## How we picked a crystal by its minimum optical phonon frequency from crystals of space group Cc

The search ran over 13 crystals of space group Cc, looking for a minimum optical phonon frequency of 53 cm⁻¹ within 4 cm⁻¹. Candidates were calculated one after another with MACE-MPA-0 in MACE.

The table below gave the bulk modulus for every candidate, taken from earlier calculations.

| candidate | bulk modulus (GPa) |
|---|---|
| KFeSeS | 18.61 |
| ZrTiN2O | 169.51 |
| TiSiN2O | 77.62 |
| AlInO3 | 82.78 |
| Mg2SiSnO6 | 82.62 |
| Ag2PbTe3 | 34.77 |
| YAlO3 | 70.26 |
| MnAgAsS3 | 35.60 |
| Hf2SiN4 | 149.14 |
| HfSiN2O | 122.31 |
| Zn4GeS6 | 46.53 |
| ZrSiN2O | 121.05 |
| ScAlO3 | 92.36 |

Among crystals of space group Cc, earlier results showed a higher bulk modulus mostly going with a higher minimum optical phonon frequency, and that guided which candidate we picked.

We picked YAlO3 to start with, and it came out at 138 cm⁻¹.

To bring the value down, the next pick had a lower bulk modulus. It was KFeSeS, whose bulk modulus was 18.61 GPa, and the result was 46 cm⁻¹.

A straight line through the last two results put the target at a bulk modulus of about 22.54 GPa. Of the crystals left, Ag2PbTe3 came nearest, with 34.77 GPa, and it gave 18 cm⁻¹.

Against the rule, Ag2PbTe3 ended up further from the target, a reminder that bulk modulus was not everything. We carried on. Since the result was below the target, we moved to a higher bulk modulus and took Zn4GeS6 (46.53 GPa), which gave 53 cm⁻¹.

That matched the target of 53 cm⁻¹, and the search ended after four runs.